For Ba2ZrPbO6 (I4/m), which biaxial strain in the (001) plane gives a band gap of 1.889 eV, within 0.010 eV? I find out by running PBEsol calculations in SIESTA 5.4.2. Runs are available at -0.8, 0, +0.8 and +1.6 % and at no other setting.

I start at +0.8 % and get 1.961 eV. The value is above the target. With a single run I cannot tell the direction, so I try -0.8 % next and get 2.090 eV. According to a linear estimate from the last two runs, about +1.69 % should hit the target. The nearest available choice is +1.6 %. It yields 1.891 eV. The result lies within the tolerance, so I am done after three runs.

All runs from this section appear in the table below, in the same order as I made them.

| strain (%) | band gap (eV) |
|---|---|
| 0.8 | 1.961 |
| -0.8 | 2.090 |
| 1.6 | 1.891 |